Screening crystals that contain oxygen for a given band gap

Which of 11 crystals that contain oxygen has a band gap of 4.0 eV, within 0.2 eV? The band gap is calculated with r2SCAN in GPAW, one candidate at a time.

The table lists the formation energy for each candidate, taken from earlier calculations.

| candidate | structure | formation energy (eV/atom) |
|---|---|---|
| RuWO4 | Cmmm | -1.69 |
| ScAlSnPbO6 | R3 | -2.47 |
| TiNbO4 | Cmmm | -3.04 |
| Al2SiO5 | C2/c | -3.07 |
| SiGeO4 | I4_1md | -2.29 |
| CaHfAl2O6 | R32 | -3.31 |
| NbMoO4 | Pmn2_1 | -2.38 |
| IrWO5 | Amm2 | -1.51 |
| Sr3Sc2HfO9 | P-3m1 | -3.20 |
| Zr6TiGeO16 | C2 | -3.46 |
| HfSiO4 | P4/mmm | -2.49 |

The choice rests on earlier results for crystals that contain oxygen, in which a higher formation energy mostly comes with a smaller band gap.

IrWO5 comes first. Its band gap is 0.0 eV.

Too low, so the search moves to a lower formation energy. HfSiO4, at -2.49 eV/atom, gives 0.5 eV.

The value falls short, so the next candidate has a lower formation energy: Zr6TiGeO16 (-3.46 eV/atom), giving 4.0 eV.

This crystal meets the target within the tolerance, which ends the search.